Among 10 crystals of space group Cm, one was sought whose band gap came to 1.9 eV, to within 0.1 eV. The candidates were calculated one by one with PBEsol0, using VASP. The calculations started from structures that had already been relaxed with r2SCAN. The table below lists the mean atomic mass of the candidates, which was known before the search began.

| candidate | mean atomic mass (u) |
|---|---|
| AlIn2As2P | 73 |
| ScAlIn2N4 | 45 |
| YScIn2N4 | 52 |
| AlGaIn2As4 | 78 |
| ScAl2In3N6 | 44 |
| YScGa4N6 | 41 |
| MgZn2Te3 | 90 |
| B2SbAs | 55 |
| B2AsP | 32 |
| YScB4N6 | 22 |

Previous results had indicated that, among crystals of space group Cm, a higher mean atomic mass usually meant a smaller band gap, and candidates were chosen with this in view.

The first crystal calculated was YScB4N6. Its band gap came out at 4.0 eV.

As the value was above the target, AlIn2As2P was calculated next, having a higher mean atomic mass, 73 u. It gave 2.0 eV.

It was thus the crystal that had been looked for, with a result matching the target of 1.9 eV.